# Screening of crystals that contain zirconium for a target density

Which of 13 crystals that contain zirconium has a density of 5.941 g/cm³, within 0.100 g/cm³, is examined here with revPBE in GPAW, the density being calculated for one candidate at a time.

Each candidate's mean atomic mass, already known, is given in the table below.

```
candidate         structure  mean atomic mass (u)
ZrO2                 rutile                    41
BaZrO3     cubic perovskite                    55
ZrHfO4                P-4m2                    56
CaZrO3     cubic perovskite                    36
Zr4CN3                Pm-3m                    52
ZrO2               P4_2/nmc                    41
ZrSiO4             I4_1/amd                    31
ZrO2               I4_1/amd                    41
ZrSe              NiAs type                    85
ZrTe              NiAs type                   109
ZrO2                 P2_1/c                    41
Zr6AlSiC4             P-6m2                    54
SrZrO3     cubic perovskite                    45
```

Earlier results for crystals that contain zirconium show that those with a higher mean atomic mass mostly have a higher density. This trend was used to guide the choice of candidates.

The search is begun with ZrSiO4, giving 4.462 g/cm³. To raise the result, a crystal with a higher mean atomic mass is selected: ZrHfO4 (56 u). Its calculation yields 7.952 g/cm³. To lower the result, a crystal with a lower mean atomic mass is selected: CaZrO3 (36 u). Its calculation yields 4.164 g/cm³. A straight-line estimate through the latest two results gives a mean atomic mass of about 45 u. Of the candidates not yet calculated, SrZrO3 lies nearest, at 45 u, and yields 5.125 g/cm³. The value is too low, and BaZrO3, having a higher mean atomic mass of 55 u, is therefore examined. It gives 5.987 g/cm³. This crystal is therefore the one that was sought, and the search was concluded after five runs.